**Picking a crystal by its cohesive energy from crystals of three elements**

Using PBEsol in the unnamed code, I calculate the cohesive energy of 9 crystals of three elements one by one until one comes to 3.62 eV/atom, within 0.10 eV/atom. Below is the mean atomic mass of all candidates, known before the search.

```
candidate,mean atomic mass (u)
ZrSiS (P4/nmm),50.5
CsCdF3 (cubic perovskite),60.5
ScOF (P2_1/c),26.7
CsGeBr3 (Pm-3m),89.1
WSeS (P-3m1),98.3
TiOF2 (P4_2/mmc),25.5
TiSeS (P3m1),53.0
InGaP2 (R3m),61.6
Ba2TiO4 (P4/mmm),55.2
```

Among crystals of three elements, earlier results show that a higher mean atomic mass mostly comes with a lower cohesive energy. So I use the mean atomic mass to decide which candidate to try.

1. My first calculation is for ScOF, which gives 6.92 eV/atom.
2. The result is above the target. I therefore choose CsGeBr3, with a higher mean atomic mass of 89.1 u, and get 3.08 eV/atom.
3. Since the value is too low, I move to InGaP2, whose mean atomic mass is lower at 61.6 u. The result is 3.67 eV/atom.

That fits 3.62 eV/atom within the tolerance, and the search ends after three runs.